The task is to find the biaxial strain in the (0001) plane at which NaSbO3 (R-3) has a minimum direct gap of 2.796 eV, within 0.030 eV. The runs use PBE in VASP. Only the following settings are available: -1.2, 0, +1.2 and +2.4 %.

The search begins at +1.2 %, with a result of 2.601 eV. A second run is needed to find the direction, since the value is too low. At 0 % it gives 2.780 eV. This lies within the tolerance. The search ends.